# Adjusting share of Ga replaced by Al to reach a target density in Ga3SbAs2 (Imm2)

The aim is to find the share of Ga replaced by Al that brings the density of Ga3SbAs2 (Imm2) to 4.4 g/cm³, within a tolerance of 0.1 g/cm³. The calculations are carried out with AM05 in SIESTA. No settings other than 0, 33.3, 50, 83.3 and 100 % could be computed in this series.

The series began at 83.3 %, with a result of 4.1 g/cm³. The value falls short of the target, and one run alone does not indicate the direction. A second run at 50 % gave 4.6 g/cm³. The target of 4.4 g/cm³ is bracketed by the results for 50 % and 83.3 %, which are neighbours among the available settings. Both miss the tolerance, so no setting is accepted. The result for 50 % is the closest, at 4.6 g/cm³. By linear interpolation the target would be reached at about 63 %.